The search covers 11 crystals that contain indium. Elastic constant C13 is calculated successively with MACE-MPA-0 in MACE until a value within 4 GPa of 133 GPa is found. Earlier calculations give the following mean nearest-neighbour distance for each candidate.

| candidate | structure | mean nearest-neighbour distance (Å) |
|---|---|---|
| In2Ni3Sn | P-6m2 | 2.640 |
| In4CdAs4Te | R3m | 2.698 |
| Al4InN5 | R-3m | 2.082 |
| GaIn2Sb2P | I-4m2 | 2.652 |
| YAlIn2N4 | I4/mmm | 2.170 |
| YIn2BN4 | I4/mmm | 1.877 |
| Sc3InO6 | R3 | 2.088 |
| AlInBi2 | R3m | 2.823 |
| In2SbP | R3m | 2.651 |
| In2Ni | I4/mcm | 2.736 |
| Ta2InCuO6 | R32 | 2.106 |

In earlier results for crystals that contain indium, mean nearest-neighbour distance and elastic constant C13 mostly move in opposite directions: a larger mean nearest-neighbour distance means a lower elastic constant C13. This informs which candidate is tried. In4CdAs4Te is calculated first. Result: 30 GPa. The value is too low. YIn2BN4, whose mean nearest-neighbour distance is smaller at 1.877 Å, is calculated next and gives 133 GPa. This crystal fits the search, which ends after two runs.